The task was to find which of 10 crystals that contain tungsten had a shear modulus of 33.9 GPa, within 5.0 GPa. The shear modulus was calculated with PET-OMat-S in UPET for one candidate at a time. The table below lists the formation energy of each candidate, taken from earlier calculations.

| candidate | formation energy (eV/atom) |
|---|---|
| Ti2CuW (P4/mmm) | -0.07 |
| Ti3W5 (R32) | 0.04 |
| VWC2 (P3m1) | 0.26 |
| WMoSi2Ge2 (I4_1md) | -0.19 |
| NbW3Si8 (Immm) | -0.36 |
| Co3W3Si2GeSn (Pm) | 0.01 |
| VWN2 (P-3m1) | -0.71 |
| NbCo6W (P-6m2) | -0.14 |
| ZrWSi2Ge2 (Amm2) | -0.19 |
| Cr2WB3 (Amm2) | -0.45 |

The choice was guided by earlier results for crystals that contain tungsten, in which a higher formation energy was mostly found together with a lower shear modulus. I started with WMoSi2Ge2, which gave 137.7 GPa. To bring the value down, a candidate with a higher formation energy was needed. The choice was VWC2, at 0.26 eV/atom, and its result was 33.6 GPa. This crystal was therefore the one sought, found after two runs.